# Search for the biaxial strain in the (001) plane at which CsPbF3 (cubic perovskite) reaches a set band gap

Aim: the biaxial strain in the (001) plane that brings the band gap of CsPbF3 (cubic perovskite) to 2.829 eV, within 0.020 eV. Method: PBE in GPAW 26.7.0. The protocol allows runs at -2, -1, 0, +1 and +2 % and at no other settings.

My first calculation is at 0 %, with a result of 2.870 eV. This is too high. With only one run, I cannot tell which way to go, so I try +1 % next. It gives 2.902 eV. I estimate the target at about -1.3 % with a straight line through the previous two runs. Running at -1 %, the nearest setting, I obtain 2.759 eV. Between -1 % and 0 % there is no further setting to try, and the target of 2.829 eV falls between their results. Neither is within the tolerance. Closest: 0 %, giving 2.870 eV. Linear estimate for the target: about -0.4 %.